Question: which of 12 crystals of space group P-43m reaches a longitudinal speed of sound of 9.8 km/s, within 0.2 km/s? Candidates are taken one by one and calculated with PBEsol in VASP 6.6.1.

For every candidate the mean atomic mass is known in advance. It is given in the table below.

| candidate | mean atomic mass (u) |
|---|---|
| TaCu3S4 | 62 |
| AlB3P4 | 23 |
| Mg4Ag3PdSb4 | 85 |
| ZnCd3Te4 | 114 |
| W3SiC4 | 78 |
| NaSrIn3P4 | 64 |
| Mg3CdS4 | 39 |
| Ti3SiC4 | 27 |
| Cu4I3Br | 89 |
| YSc3Ni4Bi4 | 108 |
| Zn4Se3O | 64 |
| In4SbAs3 | 101 |

In previous results for crystals of space group P-43m, the longitudinal speed of sound is mostly lower when the mean atomic mass is higher. That trend guides which candidate to try.

We start with Mg3CdS4. Its longitudinal speed of sound comes out as 5.4 km/s.

That is below the target, so the next candidate has a lower mean atomic mass: AlB3P4, at 23 u. It gives 9.9 km/s.

This crystal is the one that was looked for, so the search stops here.